Target: a mean nearest-neighbour distance of 2.624 Å for In2TeS (Pmn2_1), within 0.001 Å. The setting varied is strain along [001] under uniaxial stress, and each run is carried out with r2SCAN in the unnamed plane-wave code. No intermediate settings are available, as runs are limited to -1, 0, +1 and +2 %.

We start at −1 %, which gives 2.616 Å.

At this point the result is too low. It is known that stretching a crystal usually moves its atoms apart, so the search moves to 0 %, obtaining 2.624 Å. This meets the target of 2.624 Å within the tolerance, which concludes the search.